Which biaxial strain in the (001) plane puts the density of TaNbN2 (Imm2) at 11.26 g/cm³, allowing 0.05 g/cm³ either way? Runs with PBEsol in Quantum ESPRESSO 7.5 provide the answer. Runs were possible at a fixed set of values, namely -3, -1.5, 0, +1.5 and +3 %.

The search begins at 0 %, which gives 11.78 g/cm³.

So far the value is too high. Physics tells us that stretching a crystal usually lowers its density. That points the search toward +1.5 %. The run there gives 11.51 g/cm³.

A linear estimate from the last two runs puts the target near +2.9 %. We run at +3 %, the nearest setting. The result is 11.25 g/cm³.

It lies within the tolerance of the target. No further run is needed.